We want the biaxial strain in the (010) plane at which Hf2NiCu (Amm2) has a mean nearest-neighbour distance of 2.6433 Å, to within 0.0020 Å. The runs below use PET-OMat-S in UPET. For this question, the choice is limited to -0.8, 0, +0.8 and +1.6 %, since those are the only settings at which runs are possible.

At 0 %, the result is 2.6502 Å.

The current value is too high, and stretching a crystal usually moves its atoms apart. This points to -0.8 % as the next setting. The run gives 2.6384 Å.

The target of 2.6433 Å is bracketed by -0.8 % and 0 %, two neighbouring settings, and no available setting hits it within the tolerance. We report -0.8 % as the closest, at 2.6384 Å. Drawing a straight line between the two results gives a crossing at about -0.47 %.